# Which of the crystals that contain oxygen reaches a target density

This brief searches 9 crystals that contain oxygen for one whose density is 8.5 g/cm³, to within 0.2 g/cm³. Each candidate is calculated in turn with PW91, using SIESTA.

Already available for all candidates is the mean atomic mass, shown in the table.

\begin{tabular}{lrr}
\hline
candidate & structure & mean atomic mass (u) \\
\hline
CrIn2O6 & P-31m & 42.0 \\
LiCr4AsO8 & I-4m2 & 29.8 \\
Ba2PbO4 & I4/mmm & 78.0 \\
TaAgO3 & Cmcm & 67.4 \\
MgO & rock salt & 20.2 \\
Li2CuO2 & Immm & 21.9 \\
PbO2 & rutile & 79.7 \\
WO2 & rutile & 71.9 \\
AlRuSb2O6 & C2/m & 46.8 \\
\hline
\end{tabular}

Within crystals that contain oxygen, those with a higher mean atomic mass have mostly shown a higher density in earlier results, and this guides the search. The search begins with CrIn2O6. Its density is 6.0 g/cm³. The result lies below the target. The next candidate therefore has a higher mean atomic mass: TaAgO3, at 67.4 u, which gives 6.3 g/cm³. The value falls short of the target, so the next choice is PbO2, whose mean atomic mass is higher at 79.7 u. Its result is 8.6 g/cm³. With this result, the search has found its crystal after three runs.